At which biaxial strain in the (001) plane does the volume per atom of Nb5VN3 (Cm) reach 13.083 Å³, within 0.020 Å³? PET-MAD-S 1.6 calculations in UPET 0.3.1 answer this. Calculations are available only at the following settings: -1.5, -0.75, 0, +0.75 and +1.5 %.

Starting at 0 %, the value comes out as 12.993 Å³. The result is too low, and because stretching a crystal usually gives it more volume, the next setting is +1.5 %. It yields 13.174 Å³. A straight line through the last two runs reaches the target at about +0.75 %. The nearest available setting, +0.75 %, gives 13.084 Å³. The target of 13.083 Å³ is thus met within the tolerance, and the search stops here.